Choosing the biaxial strain in the (0001) plane that gives Si6SnPb (R3m) a wanted volume per atom

At which biaxial strain in the (0001) plane does the volume per atom of Si6SnPb (R3m) come to 23.736 Å³, within 0.030 Å³? This is answered with calculations in GPAW, using PBE. The available settings are limited to -1.5, -1, -0.5 and 0 %.

A first calculation at -1 % yields 23.935 Å³.

The current value is too high. From physics, stretching a crystal usually gives it more volume. The search therefore moves to -1.5 %. This run gives 23.753 Å³. That meets the target of 23.736 Å³. No further runs are needed.